**Li2AuSb (F-43m): strain along [111] under uniaxial stress required for a target volume per atom**

The question is at which strain along [111] under uniaxial stress the volume per atom of Li2AuSb (F-43m) reaches 17.610 Å³, within 0.010 Å³. Calculations with r2SCAN in VASP answer it. Calculations are available only at 0, +0.8, +1.6 and +2.4 %.

A first calculation at +1.6 % gives 17.697 Å³. The value so far is too high. Since stretching a crystal usually gives it more volume, the next setting is +0.8 %, which gives 17.605 Å³. This falls within the tolerance, which concludes the search.